### A survey of crystals of space group P-6m2 that contain tellurium for a chosen density of states near the Fermi level

Which of 13 crystals of space group P-6m2 that contain tellurium has a density of states near the Fermi level of 0.45 states/eV per atom, within 0.02 states/eV per atom? To find out, the density of states near the Fermi level is calculated for one candidate at a time with r2SCAN+rVV10 in VASP.

Earlier calculations give the mean nearest-neighbour distance of each candidate, and these values are listed in the table below.

\begin{tabular}{lr}
\hline
candidate & mean nearest-neighbour distance (Å) \\
\hline
TiTeSe & 2.685 \\
Cr2SbTe & 2.794 \\
MnTeS & 2.568 \\
ReTeS & 2.551 \\
HfMoTe2S2 & 2.680 \\
PtMoTe4 & 2.722 \\
HfTeS & 2.732 \\
ZrMoTe4 & 2.822 \\
TiMoTe2S2 & 2.595 \\
ZrMoTe2S2 & 2.694 \\
SnTeS & 2.843 \\
ZrReTe2S2 & 2.670 \\
TiMoTe4 & 2.754 \\
\hline
\end{tabular}

Earlier results for crystals of space group P-6m2 that contain tellurium show that those with a larger mean nearest-neighbour distance mostly have a lower density of states near the Fermi level. This trend guides the choice of which candidate to try next.

The first candidate is ZrMoTe4, and its density of states near the Fermi level comes out as 0.21 states/eV per atom.

The result falls short of the target. We therefore choose PtMoTe4, with its smaller mean nearest-neighbour distance of 2.722 Å, and the calculation gives 0.44 states/eV per atom.

With that, the search is over, since this crystal matches the target within the tolerance after two runs.